Selecting from films with (11-20) faces by ionisation energy

Problem: find one of 10 films with (11-20) faces with an ionisation energy of 5.16 eV, allowing 0.03 eV. Calculations use BLYP in VASP, one candidate at a time. The crystal structures were relaxed beforehand with PBE.

The table lists the band gap of every candidate, taken from earlier calculations.

```
candidate        crystal structure             film  band gap (eV)
MgZnO2(11-20)                 P3m1            9.9 Å          2.143
GaCuAsBr(11-20)                R3m            8.1 Å          1.303
Pb5SeS4(11-20)                R-3m            8.6 Å          1.327
InAuTe2(11-20)                 R3m            9.3 Å          0.731
CdPbTe2(11-20)                R-3m            9.0 Å          0.726
CdTe(11-20)               wurtzite           11.7 Å          1.357
SiGe5(11-20)                  P3m1  8.1 Å, H-capped          1.017
SnPbTe2(11-20)                R-3m            9.2 Å          0.759
CaCd2As2(11-20)              P-3m1            8.9 Å          0.369
MgSnAs2(11-20)                 R3m            4.3 Å          1.231
```

Among films with (11-20) faces, a larger band gap mostly goes with a higher ionisation energy, according to earlier results. The search uses this rule. The first run concerns Pb5SeS4(11-20) and gives 4.45 eV. The result falls short of the target. We therefore choose MgZnO2(11-20), whose band gap is larger (2.143 eV), and obtain 5.63 eV. The result exceeds the target. We therefore choose CdTe(11-20), whose band gap is smaller (1.357 eV), and obtain 5.13 eV. The search therefore ends with this crystal.